Target: a band gap of 4.23 eV, within 0.20 eV, for one of 10 crystals of three elements. Calculations are done one at a time with WC in Quantum ESPRESSO. Relaxation of the structures was done separately, with PBEsol, before the runs listed here. Already available for all candidates is the mean atomic mass:

```
candidate  structure  mean atomic mass (u)
SiGeO4            C2                 27.45
Fe2CoPt         Cmmm                 91.43
CdHg3S4         P3m1                105.30
Al3As2P           Cc                 43.63
Si3Ge3N8         P-6                 29.59
LiAgCl2       P4/mmm                 46.43
ZrTiO4          P2/c                 33.85
TaNbO5        Pmc2_1                 50.55
Zr3HfO8         Amm2                 48.35
KFe2As2       I4/mmm                 60.13
```

Choice of candidate uses a trend from earlier results: among crystals of three elements, those with a higher mean atomic mass mostly have a smaller band gap.

1. Beginning with Fe2CoPt gives 0.00 eV.
2. The result lies below the target. The next candidate therefore has a lower mean atomic mass: SiGeO4, at 27.45 u, which gives 4.34 eV.

This crystal fits the target, and the search ends after two runs.